# Finding the biaxial strain in the (001) plane that gives MgGeO3 (Pnma) the wanted mean nearest-neighbour distance

Question: which biaxial strain in the (001) plane brings the mean nearest-neighbour distance of MgGeO3 (Pnma) to 1.9430 Å, within 0.0009 Å? We use SevenNet-l3i5 calculations in SevenNet to find out. Pick the setting from this list: -0.5, 0, +0.5 and +1 %. Other values cannot be run.

The search starts at 0 %, with a result of 1.9457 Å. The value so far is too high. Since stretching a crystal usually moves its atoms apart, we move to -0.5 %. It gives 1.9411 Å. We stop here. The target of 1.9430 Å lies between the values from -0.5 % and 0 %, and no setting lies between them. Both values are outside the tolerance. -0.5 % comes closest with 1.9411 Å. Interpolation gives an estimate of about -0.29 %.